The task is to find, among 10 crystals that contain oxygen, one with a band gap of 6.90 eV ± 0.20 eV. The candidates are calculated one after another with GLLB-SC in GPAW. Before these calculations, the structures had been relaxed with a different method, PBE.

The mean atomic mass of each candidate is already known and listed below.

| candidate | structure | mean atomic mass (u) |
|---|---|---|
| LiGeBO4 | I-4 | 22.05 |
| TaAlO4 | I4_1md | 45.32 |
| SnO2 | P4_2/nmc | 50.24 |
| HfTiO4 | I-4m2 | 48.39 |
| KCaCO3F | P-6m2 | 22.60 |
| Zr3SiO8 | C2/m | 35.81 |
| HfGeO4 | Cmmm | 52.52 |
| HfTiSi2O8 | P1 | 34.21 |
| NaHO | P2_1/m | 13.33 |
| Li2TaAsO6 | R3 | 36.57 |

For crystals that contain oxygen, earlier results suggest that a higher mean atomic mass usually comes with a smaller band gap, so the choice follows that trend.

First, LiGeBO4 is calculated, with a band gap of 7.56 eV. The value is too high. Moving to a higher mean atomic mass, we calculate HfTiSi2O8, whose mean atomic mass is 34.21 u, and obtain 6.86 eV. The search ends here after two runs: this crystal meets the target.